# Identification of a crystal with a prescribed density of states near the Fermi level among crystals of space group Pm-3m that contain boron

Calculations with r2SCAN in GPAW are used to find, among 8 crystals of space group Pm-3m that contain boron, a crystal whose density of states near the Fermi level equals 0.825 states/eV per atom to within 0.030 states/eV per atom. Only one candidate is calculated at a time. The candidates are listed below together with their mean nearest-neighbour distance, taken from earlier calculations.

```
candidate  mean nearest-neighbour distance (Å)
ScZn3B                                   2.258
YPt3B                                    2.335
YB6                                      1.823
YAg3B                                    2.417
YRh3B                                    2.266
LaB6                                     1.860
Sc3InB                                   2.534
LuB6                                     1.809
```

In earlier results for crystals of space group Pm-3m that contain boron, the mean nearest-neighbour distance and the density of states near the Fermi level mostly increase together. This relation, limited to crystals of space group Pm-3m that contain boron, served as a guide in the search. The calculation for LaB6, chosen as the first candidate, gives 0.124 states/eV per atom. As the value falls short of the target, a candidate with a larger mean nearest-neighbour distance is chosen, namely Sc3InB (2.534 Å), which yields 0.871 states/eV per atom. Based on a straight line through the last two values, the target lies at a mean nearest-neighbour distance of approximately 2.492 Å. The closest candidate not yet calculated is YAg3B, at 2.417 Å, and its result is 0.375 states/eV per atom. The search was concluded without a match. The mean nearest-neighbour distance required to reach 0.825 states/eV per atom was estimated from the preceding results and the guiding rule to lie between 2.417 Å and 2.534 Å, but none of the untried candidates has a value in that range. The nearest value, 0.871 states/eV per atom, was found for Sc3InB.